To establish the strain along [010] under uniaxial stress that gives AlGa2InS6 (Cm) a volume per atom of 19.904 Å³, within 0.010 Å³, a series of PBEsol calculations is run in VASP. Calculations are available only at -1.5, -0.75, 0, +0.75 and +1.5 %.

The first run, at 0 %, gives 19.944 Å³.

Because stretching a crystal usually gives it more volume, a value that is too high points to -1.5 % as the next setting. This run gives 19.830 Å³.

A straight line through the last two runs reaches the target at about -0.53 %. The nearest available setting lies at -0.75 %, where the result is 19.881 Å³.

Between the neighbouring settings -0.75 % and 0 % the result passes through 19.904 Å³, but neither setting gives a value within the tolerance. The closest result, 19.881 Å³, belongs to -0.75 %. A linear estimate places the target at about -0.48 %.